This search covers 11 crystals of space group R3m. The target is a minimum optical phonon frequency of 112.89 cm⁻¹, with a tolerance of 4.00 cm⁻¹, and I calculate the candidates singly with PBEsol in Quantum ESPRESSO. The table below gives the mean nearest-neighbour distance of each candidate, as known from earlier calculations.

```
candidate  mean nearest-neighbour distance (Å)
LiAlTe2                                  2.582
Al2O3                                    1.865
InTlSeS                                  2.807
LiAlS2                                   2.228
AlInAs2                                  2.499
GaHgSbTe                                 2.676
CdGeN2                                   1.925
Li2ZnCdP2                                2.484
LiAlSe2                                  2.358
BaPH                                     1.912
Al4SbAs2P                                2.452
```

For crystals of space group R3m, the minimum optical phonon frequency is mostly lower where the mean nearest-neighbour distance is larger, according to earlier results. This guided my choice.

The first candidate is CdGeN2, with a minimum optical phonon frequency of 82.78 cm⁻¹.

Since the result is too low, I moved to Al2O3, whose mean nearest-neighbour distance is smaller at 1.865 Å. The result is 227.82 cm⁻¹.

Drawing a straight line through the two latest results suggests a mean nearest-neighbour distance of roughly 1.913 Å. The closest remaining crystal is BaPH, at 1.912 Å, which yields 137.19 cm⁻¹.

After three runs, I have not found the crystal I was looking for. From the results so far and the rule behind the search, it should have a mean nearest-neighbour distance between 1.912 Å and 1.925 Å, but none of the candidates I have not yet tried falls in that range. The closest result was that of BaPH, at 137.19 cm⁻¹.